In this example we have 15 crystals of space group Amm2 that contain phosphorus and want to find one whose band gap is 0.963 eV, within 0.100 eV. The band gap is calculated for one candidate at a time, using HSE06 in VASP. The geometry of each crystal was taken from a previous relaxation, which used PBEsol as its method.

The following table lists the candidates together with their mean atomic mass, which is already known.

\begin{tabular}{lr}
\hline
candidate & mean atomic mass (u) \\
\hline
B4PN3 & 14.53 \\
Mg5ZnBiAsP2 & 53.28 \\
GaIn3P4 & 67.26 \\
Al2In2As3P & 67.42 \\
Ga4SbP3 & 61.70 \\
Ag5PS4Cl2 & 64.12 \\
GaIn3SbP3 & 78.61 \\
Al2Ga2As3P & 56.14 \\
CdGeP2 & 61.75 \\
ZnCd5BiAsP2 & 97.33 \\
ZnHg5BiAsP2 & 141.42 \\
Cu5PS4Cl2 & 45.65 \\
Li5PS4Cl2 & 22.07 \\
ZnSn5BiAsP2 & 100.48 \\
Al2GaInAs3P & 61.78 \\
\hline
\end{tabular}

For crystals of space group Amm2 that contain phosphorus, earlier results suggest that a higher mean atomic mass usually goes together with a smaller band gap. This gives us a useful hint about which candidate to try next.

For Al2Ga2As3P, the first candidate, the result is 1.912 eV. This is too high, so we next try a crystal with a higher mean atomic mass: Al2In2As3P, whose mean atomic mass is 67.42 u. It gives 1.722 eV. From a linear estimate based on the last two results, the target lies at a mean atomic mass of about 112.48 u. Among those left, ZnSn5BiAsP2 is nearest (100.48 u) and gives 0.000 eV. A linear estimate from the last two results gives a mean atomic mass of about 81.99 u. The closest remaining candidate is GaIn3SbP3, at 78.61 u. The result is 1.002 eV. So this is the crystal we were looking for, with a result close enough to 0.963 eV. The search took four runs.